# Crystals that contain sodium: a search by formation energy

The question is which of 12 crystals that contain sodium has a formation energy of -0.63 eV/atom, to within 0.08 eV/atom. To answer it, we calculate the formation energy candidate by candidate, using r2SCAN in VASP 6.6.1. Earlier calculations give us the volume per atom of every candidate, listed here:

```
candidate      structure  volume per atom (Å³)
KNa3In4Te8          P422                  32.7
NaZnN       half-Heusler                  12.2
NaAgBr2             P3m1                  25.1
Na2NbBiO6          Fm-3m                  13.1
Th3Na         Cu3Au type                  32.0
KNa2Sb           Heusler                  29.0
NaMoO3F           P2_1/m                  13.4
Na3SbO4            P-43n                  14.9
NaMgP             P6_3mc                  24.8
NaNbSnBiO6         F-43m                  14.3
Na2BH4ClO4        P4/nmm                  10.3
NaCuBr2             R-3m                  22.3
```

For crystals that contain sodium, a larger volume per atom mostly goes with a higher formation energy, as earlier results show. That helps us decide which candidate to try.

For NaMoO3F, the first one we try, the formation energy is -2.43 eV/atom.

That is too low, so next we try a crystal with a larger volume per atom: Th3Na, whose volume per atom is 32.0 Å³. It gives 0.39 eV/atom.

The linear estimate from the last two results is a volume per atom of about 25.3 Å³. Among those left, NaAgBr2 is nearest at 25.1 Å³, and its result is -1.22 eV/atom.

With a straight line through the last two results, the target should be at a volume per atom of about 27.6 Å³. Nearest to that among the rest is KNa2Sb, at 29.0 Å³, which gives -0.59 eV/atom.

That is the crystal we wanted. The search ends here.